Finding the right biaxial strain in the (001) plane for a chosen mean nearest-neighbour distance in In2SbAs (P-4m2)

The goal is a mean nearest-neighbour distance of 2.7114 Å for In2SbAs (P-4m2), give or take 0.0010 Å. The question is what biaxial strain in the (001) plane gets there. We use PBEsol calculations in VASP to find out. Runs were possible at a fixed set of settings only. These were 0, +1, +2 and +3 %.

A first calculation at 0 % gives 2.7031 Å. The search tries +2 % next and gets 2.7199 Å. The reason for this choice is simple. The value was too low, and stretching a crystal usually moves its atoms apart.

A straight line through the last two runs hits the target at about +1.0 %. The nearest available setting is +1 %. It gives 2.7108 Å. The value is within the tolerance. No further runs are needed.